# Finding the pressure that gives InI (Cmcm) the wanted minimum direct gap

For InI (Cmcm), we look for the pressure at which the minimum direct gap comes to 0.988 eV, allowing 0.030 eV either way. We use GLLB-SC in GPAW 26.7.0 for each calculation. Keep in mind that the structures were first relaxed with PBEsol, and only then were the values calculated with another method. Only the settings 0, 1, 2, 3 and 4 GPa can be used for the runs, so we have to pick from this list.

Our first run is at 0 GPa. It gives 1.682 eV. Here is what we know so far: the first run used the end of the range, and its value is too high. The remaining settings all lie on one side of it. Trying 2 GPa next, we get 1.274 eV.

The linear estimate from the last two runs is about 3.4 GPa. The closest setting we can use is 3 GPa, which gives 1.134 eV. A straight line through the last two runs reaches the target at about 4.0 GPa. The nearest setting available is 4 GPa, and it gives 1.003 eV. This result is within the tolerance, and we are done after four runs.